Task: among 8 crystals that contain cerium, find one with a bulk modulus of 169.69 GPa, within 4.00 GPa. The bulk modulus is calculated one candidate at a time with PBE in GPAW. Earlier calculations give the volume per atom of each candidate:

```
candidate	volume per atom (Å³)
CeB6 (Pm-3m)	9.973
CeS (rock salt)	23.053
BaCeO2F2 (R3m)	16.805
CeO2 (rutile)	16.093
CeO2 (fluorite)	13.640
CeMg (CsCl type)	28.390
CeCuAgGe2 (I-4m2)	19.281
CeZr3 (Cu3Au type)	24.338
```

Among crystals that contain cerium, those with a larger volume per atom mostly have a lower bulk modulus, according to earlier results. The choice follows that. CeO2 (rutile) comes first, with a bulk modulus of 131.13 GPa. Below target, so CeB6 is chosen for its smaller volume per atom of 9.973 Å³. It yields 171.80 GPa. This is the crystal that was looked for.